Screening films that contain nitrogen for a chosen ionisation energy

Which of 8 films that contain nitrogen has an ionisation energy of 6.067 eV, within 0.080 eV? We calculate the ionisation energy one candidate at a time with rev-vdW-DF2 in CP2K 2026.2. All crystal structures had been relaxed with PBE before these calculations. Earlier calculations provide the following values of band gap for the candidates.

| candidate | crystal structure | film | band gap (eV) |
|---|---|---|---|
| Sc4InN5(010) | Immm | 6.8 Å | 0.72 |
| Si3N4(0001) | P6_3/m | 7.3 Å | 1.90 |
| YSc4N5(100) | C2/m | 14.1 Å | 0.29 |
| Ga2InN3(010) | Imm2 | 15.0 Å | 0.70 |
| ScAl2InN4(11-20) | R-3m | 6.2 Å | 0.17 |
| ScN(001) | rock salt | 4.5 Å | 0.52 |
| AlBN2(11-20) | R3m | 4.3 Å | 0.97 |
| AlBPN(11-20) | P3m1 | 9.5 Å | 1.66 |

For films that contain nitrogen, those with a larger band gap mostly have a higher ionisation energy. We use this to choose the next candidate.

We calculate YSc4N5(100) first and get 4.109 eV. Below target. AlBPN(11-20) has a larger band gap, 1.66 eV, and gives 5.325 eV. Since the result is too low, the next candidate has a larger band gap: Si3N4(0001), at 1.90 eV, giving 6.019 eV. The result meets the target of 6.067 eV, so this is our crystal.